Crystals of space group Pm: selection by density

Task: find which of 12 crystals of space group Pm has a density of 5.26 g/cm³, within 0.20 g/cm³. Density calculated one candidate at a time with optB88-vdW in CP2K. Listed below: candidates and mean atomic mass (known beforehand).

| candidate | mean atomic mass (u) |
|---|---|
| Ta3WTe7Se | 141.6 |
| NbW3Te6Se2 | 130.7 |
| GeSnTeSe | 99.5 |
| Pb4TeSe2S | 143.3 |
| GeSn5N8 | 55.6 |
| TaSi5Ge4C2 | 53.0 |
| ZrSiGe3SnN8 | 40.6 |
| Si5GeN8 | 23.2 |
| Ba2C2S2IN2Cl | 55.3 |
| PtSn3Se3S5 | 79.0 |
| WMoSi3Ge | 72.8 |
| WMoBr4O4 | 66.3 |

The choice of candidates relies on earlier results for crystals of space group Pm, in which a higher mean atomic mass has mostly come with a higher density.

The first candidate, PtSn3Se3S5, gives 5.55 g/cm³. Too high, so the search moves to a lower mean atomic mass. WMoSi3Ge, with 72.8 u, gives 8.42 g/cm³. Against the heuristic: WMoSi3Ge is further from the target. Mean atomic mass is not all that counts. Continuing. The next candidate, Si5GeN8, has a lower mean atomic mass of 23.2 u, since the last result was too high. It gives 3.53 g/cm³. Estimate by straight line: mean atomic mass ≈ 40.7 u. Next ZrSiGe3SnN8 (40.6 u): 4.89 g/cm³. From the last two results, linearly, target at mean atomic mass ≈ 45.3 u. TaSi5Ge4C2 comes closest with 53.0 u and gives 5.19 g/cm³. This is the crystal sought. Search closed.